## On the biaxial strain in the (010) plane required for a given minimum direct gap of WMo3S8 (Imm2)

This section seeks the biaxial strain in the (010) plane that brings the minimum direct gap of WMo3S8 (Imm2) to 1.63 eV within 0.01 eV, using a series of r2SCAN calculations in Quantum ESPRESSO. These calculations start from structures that had already been relaxed with PBE+D3(BJ). The set of settings at which calculations were possible is limited to 0, +0.5, +1 and +1.5 %.

The starting point is +1 %, for which the calculation returns 1.54 eV.
This value is too low. Since a single run does not indicate in which direction to proceed, a second calculation is made at +0.5 %, which yields 1.63 eV.
The target is thus reached within the tolerance, and the search ends here.